Question: which share of Ca replaced by La brings the volume per atom of Ca (fcc) to 35.144 Å³, within 0.300 Å³? Method: PBEsol in VASP. Runs are available only at 0, 25, 50, 75 and 100 %.

First run: 40.602 Å³ at 0 %. The first run sat at the edge of the available settings. It came out too high. Settings on only one side are left to try. The run with 50 % gives 37.000 Å³. A straight line through the last two runs reaches the target at about 76 %. The nearest available setting is 75 %. It gives 35.225 Å³. This lies close enough to the target of 35.144 Å³. The search stops after three runs.

The following table collects the runs discussed above, from first to last.

```
share replaced (%),volume per atom (Å³)
0,40.602
50,37.000
75,35.225
```